The question addressed here is at which pressure the volume per atom of Cu5Au5Sn2 (P2) equals 15.27 Å³ to within 0.05 Å³. Calculations with PBEsol in the unnamed code are used to answer it. The available runs are restricted to the settings 0, 2.5, 5, 7.5 and 10 GPa.

The first run, at 0 GPa, gives 15.51 Å³. The last value was too high. Because pressure lowers the volume per atom, the search continued at 2.5 GPa, where the value is 15.25 Å³. At 2.5 GPa the result is 15.25 Å³, which meets the target of 15.27 Å³. The search took two runs. The setting for exactly 15.27 Å³, interpolated between the runs, is about 2.31 GPa.